**Screening crystals of three elements by formation energy**

Which of the 11 crystals of three elements reaches a formation energy of −3.043 eV/atom, within 0.090 eV/atom, follows from calculations with HSE06 in the unnamed code, run for one candidate at a time. Earlier calculations give the mean nearest-neighbour distance of each candidate, as the following table lists.

| candidate | mean nearest-neighbour distance (Å) |
|---|---|
| CaGeO3 (R-3) | 1.96 |
| Cu4AuSn (C2) | 2.64 |
| HfTi3N4 (I4/mmm) | 2.14 |
| HfZnN2 (P3m1) | 2.03 |
| Cr6GeSn (P-6m2) | 2.41 |
| Sn4Se5S3 (Cm) | 2.63 |
| FeCo2Ge (Heusler) | 2.48 |
| MgGa3Pt (I4mm) | 2.59 |
| MgTiO3 (R-3) | 1.90 |
| V2Zn5Al (C222) | 2.70 |
| TiSn3O8 (Immm) | 2.00 |

Among crystals of three elements, a larger mean nearest-neighbour distance mostly goes with a higher formation energy, according to earlier results. The search uses this to choose candidates. The first result, for TiSn3O8, is −2.037 eV/atom. The value is too high, so MgTiO3, with a smaller mean nearest-neighbour distance of 1.90 Å, comes next and gives −3.103 eV/atom. This matches the target of −3.043 eV/atom, and the search ends after two runs.